Here 8 crystals of space group R-3 are screened for a band gap of 0.25 eV, with a tolerance of 0.06 eV, by calculating one candidate after the other with rVV10 in VASP 6.6.1.

The candidates and their volumes per atom, as obtained in earlier calculations, are as follows:

```
candidate  volume per atom (Å³)
VCl3                       22.3
ZnSiSe3                    22.6
ZnGeSe3                    23.8
MgAsSe3                    25.6
FeBr3                      27.1
CrI3                       34.4
MgPSe3                     24.4
CrBr3                      26.9
```

Earlier results for crystals of space group R-3 show that those with a larger volume per atom mostly have a larger band gap, which helps guide the choice of the next candidate.

The first candidate is VCl3, and its band gap comes out at 0.00 eV. That is too low, so the next candidate should have a volume per atom that is larger: MgPSe3, with 24.4 Å³. It gives 1.89 eV. A linear estimate from the last two results points to a volume per atom of roughly 22.6 Å³. The nearest remaining crystal is ZnSiSe3 (22.6 Å³), and its result is 0.29 eV. That matches the target of 0.25 eV, and the search ends after three runs.